Calculations with PBEsol in VASP 6.6.1 are used to find the strain along [010] under uniaxial stress at which the volume per atom of Co2CuRu (Imm2) comes to 11.19 Å³, within 0.01 Å³. For this question the available settings are -4.5, -3, -1.5 and 0 %. No other values can be computed.

Starting at 0 %, the calculation gives 11.43 Å³.
It is known that stretching a crystal usually gives it more volume. As the value obtained so far is too high, the search moves to -1.5 %, and the result there is 11.34 Å³.
A straight line through the last two runs reaches the target at about -4.0 %. The nearest available setting is -4.5 %, which gives 11.19 Å³.
This is close enough to the target to fall within the tolerance, and the search finishes with three runs.